Find the strain along [001] under uniaxial stress for which the maximum zone-centre phonon frequency without LO shift of FeNi (P4/mmm) is 294.3 cm⁻¹, to within 0.8 cm⁻¹. The maximum zone-centre phonon frequency without LO shift comes from PBEsol calculations in VASP 6.6.1. The available settings are 0, +1, +2 and +3 %. There are no runs at any other setting.

At 0 %, the result is 299.8 cm⁻¹. Too high at an extreme setting means the search can only move one way. The next run uses +1 % and returns 294.5 cm⁻¹. That is close enough to 294.3 cm⁻¹, within the tolerance, so the search ends after two runs.